Using GFN1-xTB in tblite 0.8.0, I looked for the strain along [001] under uniaxial stress that brings the density of CoSi (P2_13) to 6.266 g/cm³, to within 0.004 g/cm³. Keep in mind that we can run it at -1, 0, +1 and +2 %, and at no other setting.

Starting at 0 %, the result was 6.290 g/cm³.

Up to now the value is too high. It is known that stretching a crystal usually lowers its density. Following that, the search moves on to +1 %, where the result is 6.264 g/cm³.

With 6.264 g/cm³ at +1 %, the target is met. In all, this took two runs.

Between the runs, an interpolation puts exactly 6.266 g/cm³ at about +0.92 %.